The target was an effective hole mass of 1.136 mₑ for Mo4TeSe4S3 (Cm), within 0.008 mₑ, reached by varying the strain along [100] under uniaxial stress. The calculations used PBE+D3(BJ) in VASP 6.6.1. Runs were possible only at 0, +1, +2 and +3 %.

Run 1 was made at 0 % and gave 0.975 mₑ. Run 1, at the end of the range, fell short of the target. The search therefore continued on the one remaining side with +1 %, which gave 1.045 mₑ. A straight line through the two latest runs gave about +2.3 % for the target, so the next run was at +2 %, the closest available. It gave 1.086 mₑ. A linear estimate from the last two runs put the target near +3.2 %. The run at +3 %, the closest setting available, gave 1.137 mₑ. As this lay within the tolerance, the search stopped here, having used four runs.